Which of 11 films with (100) faces that contain nitrogen has an electron affinity of 4.802 eV, within 0.100 eV? We calculate the electron affinity one candidate at a time with LDA in CP2K 2026.2. The geometries were taken from an earlier relaxation with PBEsol. For each candidate, the band gap from earlier calculations is listed here.

```
candidate,crystal structure,film,band gap (eV)
InAlN2(100),Pmn2_1,8.2 Å,1.15
Al2Ga2P2NCl3(100),–,"10 Å, N at the surface",2.01
Sc3AlN4(100),I4/mmm,11.0 Å,0.33
Sc2AlN3(100),Cmc2_1,10.6 Å,0.95
AlIn2N3(100),Cmc2_1,15.3 Å,0.88
SiGeN2O(100),P2_1,9.6 Å,2.90
Sc2Al2InN5(100),C2/m,8.8 Å,0.22
GaAlN2(100),Pmn2_1,6.3 Å,2.32
Mg2SiSnN4(100),I-4,11.8 Å,0.20
NaN3(100),C2/m,8.9 Å,3.98
AlGaInN3(100),C2/m,22.5 Å,0.16
```

Earlier results for films with (100) faces that contain nitrogen show that those with a larger band gap mostly have a smaller electron affinity. We use this to guide the choice.

The first candidate is Al2Ga2P2NCl3(100), with an electron affinity of 4.630 eV.

The result is below the target, which points to a crystal with a smaller band gap. For InAlN2(100), with a band gap of 1.15 eV, the value obtained is 4.576 eV.

This step, to InAlN2(100), went against the expected trend and away from the target. So the band gap is only part of the picture, and the search continues. Because the result is too low, AlIn2N3(100) is calculated next. Its band gap of 0.88 eV is smaller, and it yields 4.736 eV.

That matches the target within the tolerance. This crystal is the one we were looking for.